## Setting the density of HfTi3O8 (C2/m) through the share of Ti replaced by Zr

Goal: the share of Ti replaced by Zr at which HfTi3O8 (C2/m) has a density of 6.0 g/cm³, within 0.1 g/cm³. Calculations with PBEsol in VASP. The settings are limited to 0, 33.3, 66.7 and 100 %.

Beginning at 100 %: 6.4 g/cm³. Value too high at the extreme setting of the first run. That leaves settings on one side only. Next: 66.7 %, giving 6.2 g/cm³. The last two points, joined by a straight line, give about 33 %. Closest available is 33.3 %, giving 6.0 g/cm³. This lies within tolerance. No further runs are needed.